# Finding the biaxial strain in the (001) plane at which BaMoO4 (I4_1/a) reaches a target strain normal to the plane

To find the biaxial strain in the (001) plane that gives BaMoO4 (I4_1/a) a strain normal to the plane of -2.8 % (within 0.3 %), I ran a series of PET-OMat-S calculations in UPET. Of all the settings one might want, only -3, -1.5, +1.5 and +3 % can actually be computed.

The first run, at +1.5 %, gives -1.5 %.

Here it helps to recall that a crystal that is stretched in a plane usually gets thinner across it. The value is currently too high, so the next run uses +3 % and gives -2.9 %.

That is within tolerance of the target, so the search stops here.

Interpolated between the calculated points, the setting for exactly -2.8 % is roughly +2.89 %.